Calculations with HSE06@PBE in GPAW 26.7.0 are used to search 15 crystals that contain phosphorus. The target is a band gap of 0.79 eV, with a tolerance of 0.07 eV. One candidate is calculated at a time. Each structure had first been relaxed with a different method, PBE.

For every candidate, the mean atomic mass is already known. The table lists it.

| candidate | mean atomic mass (u) |
|---|---|
| K3NbAg6P2S12 (I222) | 54.34 |
| Li2NbPO6 (R3) | 23.38 |
| Ga5In3P8 (P3m1) | 58.80 |
| Al2Ga2P3N (Fmm2) | 37.54 |
| K2CdPbSbP (Pm) | 91.76 |
| GaInAsP (Pmc2_1) | 72.61 |
| GaAlP2 (F-43m) | 39.66 |
| Al3GaIn2P2N4 (P1) | 41.52 |
| HfZnP2 (R3m) | 76.45 |
| AlIn3P4 (Pmm2) | 61.92 |
| Al4In4Sb3AsP4 (R3m) | 70.71 |
| Li4ZnCd3P4 (P-43m) | 46.19 |
| AlGaIn3P5 (Cm) | 59.60 |
| Al5GaSb3As2P (Pm) | 62.56 |
| NaGe2BiP4 (I-4) | 62.64 |

Earlier results for crystals that contain phosphorus show a pattern. Those with a higher mean atomic mass mostly have a smaller band gap. This guides the choice of candidates.

A first calculation, for Ga5In3P8, gives a band gap of 1.34 eV.

This is too high. The next candidate should have a higher mean atomic mass. We take Al4In4Sb3AsP4, with a mean atomic mass of 70.71 u. It gives 0.78 eV.

The search is complete after two runs. This is the crystal sought.